The question addressed here is at which share of C replaced by Si the lattice parameter a of TaC (rock salt) equals 4.8528 Å to within 0.0300 Å. Calculations with PET-OMat-S in UPET 0.3.1 are used to answer it. The available runs are restricted to the settings 0, 25, 50, 87.5 and 100 %.

A first calculation at 25 % gives 4.6625 Å. The result lies below the target. To establish the direction, a second calculation is carried out at 50 %, which yields 4.8347 Å. The result agrees with the target of 4.8528 Å within the tolerance, so no further run is needed.